It is to be determined at which pressure a density of 6.90 g/cm³ ± 0.01 g/cm³ is obtained for NbB2 (P6/mmm). PBE calculations are run in VASP 6.6.1 for this. The runs are restricted to 0, 2.5, 5 and 10 GPa.

A starting run at 0 GPa yields 6.84 g/cm³.
Because pressure raises the density, a value that is too low indicates on which side the next setting should lie. The setting 2.5 GPa was taken and yielded 6.90 g/cm³.
The result lies close enough to the target, and no further runs are needed. In total, two runs were made.